### Matching a required elastic constant C11 within a set of crystals that contain carbon

One candidate at a time, PET-OMat-S calculations in UPET give the elastic constant C11 of 15 crystals that contain carbon, until one reaches 106.9 GPa within 10.0 GPa. Earlier calculations give the formation energy of each candidate, listed below.

| candidate | structure | formation energy (eV/atom) |
|---|---|---|
| Ta4NbC4 | I4/m | -0.6710 |
| Mg2Fe3Co3C2 | P4mm | -0.0497 |
| Zr3Hf3C2N2 | R-3 | -1.0969 |
| Ge2Sn5C3 | R3m | 0.6350 |
| GaCd3C | Pm-3m | 0.7150 |
| Zr5CN4 | R-3m | -1.6568 |
| TiTa8AlC6 | P-6m2 | -0.5800 |
| Ni7CuC2 | P4/mmm | 0.2223 |
| Mo3SiC4 | P-43m | 0.4172 |
| Hf4AlGeC2 | P-6m2 | -0.7924 |
| ScTiInC | P-6m2 | -0.6328 |
| TaAlSiC | R3m | -0.1717 |
| TiWC | P3m1 | -0.5028 |
| Ge7Sn8C | F-43m | 0.2013 |
| HfCrC2 | P4/mmm | -0.2143 |

The choice of candidate follows a trend from earlier results for crystals that contain carbon: where the formation energy is higher, the elastic constant C11 is mostly lower.

1. The search starts with Ni7CuC2, which gives 296.4 GPa.
2. To lower the result, the search moves to a higher formation energy, choosing GaCd3C (0.7150 eV/atom). Its result is 69.3 GPa.
3. The last two results define a straight line that meets the target at a formation energy of about 0.6334 eV/atom. The nearest remaining candidate, Ge2Sn5C3 at 0.6350 eV/atom, yields 104.9 GPa.

This crystal meets the target of 106.9 GPa, found after three runs.